The target is a minimum direct gap of 1.922 eV, with a tolerance of 0.100 eV. There are 11 crystals of space group P-1 to choose from. We calculate them one at a time, with HSE06@PBE in GPAW 26.7.0. Before these calculations, the structures were relaxed. The method used for that step was r2SCAN.

Each candidate has a known mean atomic mass. The following table lists them.

```json
[
  {"candidate": "Ba4ZrHf3S12", "mean atomic mass (u)": 78.0},
  {"candidate": "Li2W2O7", "mean atomic mass (u)": 44.9},
  {"candidate": "Ga8GeSnO16", "mean atomic mass (u)": 38.7},
  {"candidate": "ZrHfSiGeO8", "mean atomic mass (u)": 41.5},
  {"candidate": "BaGe2O5", "mean atomic mass (u)": 45.3},
  {"candidate": "RbIn2AgBr8", "mean atomic mass (u)": 88.5},
  {"candidate": "NaAs3H2O9", "mean atomic mass (u)": 26.3},
  {"candidate": "NbBiO4", "mean atomic mass (u)": 61.0},
  {"candidate": "NbAsO4", "mean atomic mass (u)": 38.6},
  {"candidate": "NaP3H2O9", "mean atomic mass (u)": 17.5},
  {"candidate": "NaSb3H2O9", "mean atomic mass (u)": 35.6}
]
```

The mean atomic mass is a good guide here. For crystals of space group P-1, earlier results show that a higher mean atomic mass mostly means a smaller minimum direct gap. We choose candidates with this in mind.

1. Our first choice is Ga8GeSnO16. For it we obtain 3.977 eV.
2. The result is above what we want. We turn to Ba4ZrHf3S12, which has a higher mean atomic mass of 78.0 u. Its calculation gives 2.156 eV.
3. By a straight line through the last two points, the target lies near 83.1 u in mean atomic mass. RbIn2AgBr8 (88.5 u) is nearest and gives 1.958 eV.

That is a match. The crystal meets the target of 1.922 eV, and the search ends after three runs.